## The mean nearest-neighbour distance of MgCdS2 (P3m1) as a function of biaxial strain in the (10-10) plane

We searched for the biaxial strain in the (10-10) plane that brought the mean nearest-neighbour distance of MgCdS2 (P3m1) to 2.485 Å, to within 0.001 Å, using r2SCAN calculations in the unnamed code. Only a fixed set of settings was available for the simulations: -1, 0, +1 and +2 %.

A first calculation at +2 % yielded 2.492 Å.

The value so far was too high. Since stretching a crystal usually moves its atoms apart, the next run used +1 %, which gave 2.485 Å.

This result fell within the tolerance, so no further runs were needed. In all, the search took two runs.